Problem: which of 10 crystals that contain phosphorus has a density of 3.20 g/cm³, to within 0.20 g/cm³? We calculate the density with PBEsol in VASP, one candidate at a time.

As a guide we use the mean atomic mass, known for all candidates and listed below.

```json
[
  {"candidate": "InP (Imm2)", "mean atomic mass (u)": 73},
  {"candidate": "Mg3PN (Pm-3m)", "mean atomic mass (u)": 24},
  {"candidate": "SiAsP3 (cubic perovskite)", "mean atomic mass (u)": 39},
  {"candidate": "Ga2SbP3 (Cmmm)", "mean atomic mass (u)": 59},
  {"candidate": "ReP2 (CdI2 type)", "mean atomic mass (u)": 83},
  {"candidate": "NaSi2P3 (Cm)", "mean atomic mass (u)": 29},
  {"candidate": "Ni2P (P-62m)", "mean atomic mass (u)": 49},
  {"candidate": "ZrP2 (Pnma)", "mean atomic mass (u)": 51},
  {"candidate": "Ga8Sb3P5 (I-4m2)", "mean atomic mass (u)": 67},
  {"candidate": "BaRh2P2 (I4/mmm)", "mean atomic mass (u)": 81}
]
```

For crystals that contain phosphorus, earlier results suggest a simple rule: a higher mean atomic mass usually means a higher density. We let this rule steer the search.

Our first candidate, Ga8Sb3P5, gives 4.85 g/cm³.

That is too high, so the next candidate has a lower mean atomic mass: ZrP2, with 51 u. It gives 5.22 g/cm³.

The result for ZrP2 moved away from the target, against the rule of thumb. So the mean atomic mass is not all that counts, and we continue the search. Since the result is too high, I moved to NaSi2P3, whose mean atomic mass is lower at 29 u. The result is 2.61 g/cm³.

The linear estimate through the last two points is a mean atomic mass of about 34 u. We calculate SiAsP3, whose mean atomic mass of 39 u is closest, and get 3.29 g/cm³.

This is the crystal that meets the target of 3.20 g/cm³, so the search is complete.